**The density of states near the Fermi level of TaS2 (single layer) as a function of biaxial strain in its plane**

At what biaxial strain in its plane would the density of states near the Fermi level of TaS2 (single layer) reach 0.536 states/eV per atom, within 0.006 states/eV per atom? Calculations with WC in Quantum ESPRESSO were used to find out. Only a fixed set of settings was available for the simulations: 0, +1, +2 and +4 %.

A first calculation at 0 % yielded 0.492 states/eV per atom. Since the first run, at one end of the settings, had landed too low, the remaining candidates all lay on one side of it. The calculation at +1 % followed and returned 0.513 states/eV per atom. A linear estimate from the last two runs put the target near +2.1 %, so the run was made at +2 %, the closest setting available. It gave 0.540 states/eV per atom. The value was within the tolerance of the target, which ended the search after three runs.

The table that follows records all the runs in the order they took place.

```
strain (%),DOS within 0.2 eV of the Fermi level (states/eV per atom)
0,0.492
1,0.513
2,0.540
```